### Finding the biaxial strain in the (0001) plane that sets the volume per atom of ZrHfNbN3 (P3m1)

The volume per atom of ZrHfNbN3 (P3m1) should come to 11.719 Å³, give or take 0.010 Å³. We vary the biaxial strain in the (0001) plane and compute the volume per atom with r2SCAN in VASP. The search is limited to 0, +0.8, +1.6 and +2.4 %. Runs at other settings are not possible.

A first calculation at 0 % returns 11.427 Å³. Because stretching a crystal usually gives it more volume, a result that is too low calls for a move toward +0.8 %. That run gives 11.526 Å³. The linear estimate is about +2.36 %. We use +2.4 %, the nearest setting, and obtain 11.725 Å³. This is within the tolerance, so the search ends.

The runs appear below in the order in which they were done.

```
strain (%),volume per atom (Å³)
0,11.427
0.8,11.526
2.4,11.725
```